We look for a crystal among 10 crystals that contain strontium with a transverse speed of sound of 4.672 km/s, to within 0.100 km/s. Each run covers one candidate, with PET-OMAD-S in UPET.

The table lists the mean nearest-neighbour distance of each candidate as obtained in earlier calculations.

\begin{tabular}{lr}
\hline
candidate & mean nearest-neighbour distance (Å) \\
\hline
Sr3BiN (Pm-3m) & 2.80 \\
SrTaO3 (cubic perovskite) & 2.18 \\
Sr2Sn (Pnma) & 3.34 \\
Sr3SnTe4 (Pm-3m) & 3.27 \\
SrLi3 (Fm-3m) & 3.36 \\
SrTiO3 (cubic perovskite) & 2.11 \\
SrAl2 (cubic Laves) & 3.06 \\
SrCaO2 (P4/mmm) & 2.48 \\
SrLa (P4/mmm) & 3.74 \\
BaSr3Li4P4 (C2/m) & 2.74 \\
\hline
\end{tabular}

For crystals that contain strontium, earlier results link a larger mean nearest-neighbour distance mostly to a lower transverse speed of sound. The next candidate is chosen accordingly.

Starting with Sr3SnTe4, we obtain a transverse speed of sound of 1.987 km/s. Below target. The next candidate, SrTiO3, has a smaller mean nearest-neighbour distance of 2.11 Å and gives 4.657 km/s. This crystal fits the target within tolerance, so the search stops here.